Finding the pressure at which Nb2W2Mo3 (R3m) reaches a target mean nearest-neighbour distance

At what pressure does Nb2W2Mo3 (R3m) reach a mean nearest-neighbour distance of 2.66 Å, within 0.01 Å? Calculations with PBEsol in SIESTA 5.4.2 can answer that, as follows. Runs can be set up at 0, 5, 10 and 20 GPa, but not at any setting other than these.

Starting at 0 GPa, the calculation gives 2.69 Å. The value so far is too high. Since pressure usually brings the atoms closer together, the next setting to try is 5 GPa, which gives 2.68 Å. The result moved toward the target but did not reach it. A run further along, at 10 GPa, gives 2.66 Å. That falls within the tolerance around the target, which ends the search.